The aim is to find the strain along [0001] under uniaxial stress at which Mn2CdTe3 (P-6m2) has a uniaxial stress of 1.129 GPa, within 0.100 GPa. Each run is a PBE calculation in CP2K. Only the settings -2, -1, +1 and +2 % are available for runs.

At +1 %, the result is 0.563 GPa. Value too low. The correction follows from the fact that more stretching needs more tensile stress, so +2 % is run next and gives 1.121 GPa. This is within the tolerance, and the search ends after two runs.